## Sheets that contain indium: selection by ionisation energy

Task: find which of 10 sheets that contain indium has an ionisation energy of 4.3 eV, within 0.1 eV. The ionisation energy is calculated for one candidate at a time with PBE+D3(BJ) in Quantum ESPRESSO. For each candidate, the mean nearest-neighbour distance from earlier calculations is as follows.

| candidate | form | mean nearest-neighbour distance (Å) |
|---|---|---|
| InAgCl4 | 2 layers | 2.560 |
| InTe | 3 layers | 2.823 |
| InS | turned 180°, S over a hollow | 2.533 |
| InClO | single layer | 2.280 |
| InCuTe2 | 5 layers | 2.798 |
| In2S3 | single layer | 2.583 |
| InSe | parallel, Se over Se | 2.659 |
| In2Cd2O5 | single layer | 2.244 |
| In4Te2SeS | single layer | 2.668 |
| InBiSe3 | single layer | 2.771 |

Earlier results for sheets that contain indium show that those with a larger mean nearest-neighbour distance mostly have a lower ionisation energy. This guides the choice of candidates. Run 1: InAgCl4, 6.6 eV. The value exceeds the target. Next is InCuTe2, which has a larger mean nearest-neighbour distance (2.798 Å). Result: 4.3 eV. This is the crystal that was looked for, and the search ends.